Calculations with LDA in ABINIT, one candidate at a time, should find which of 9 crystals with the half-Heusler structure has a transverse speed of sound of 1.58 km/s within 0.07 km/s. Earlier calculations give the volume per atom of each candidate, as the following table lists.

```
candidate  volume per atom (Å³)
NbFeBi                    17.70
LiZnN                      9.12
LiZnP                     14.61
LiCdBi                    25.15
NbFeAs                    14.58
LiZnAs                    16.21
ZrCoAs                    15.61
LiAgS                     16.44
ZrCoP                     14.62
```

To choose among the candidates, the search uses what earlier results show for crystals with the half-Heusler structure, namely that a larger volume per atom mostly comes with a lower transverse speed of sound.

1. For ZrCoAs, the first candidate, the calculated transverse speed of sound is 3.41 km/s.
2. Too high, so we pick a crystal with a larger volume per atom, namely LiCdBi at 25.15 Å³. It yields 1.60 km/s.

This crystal is therefore the one the search looks for.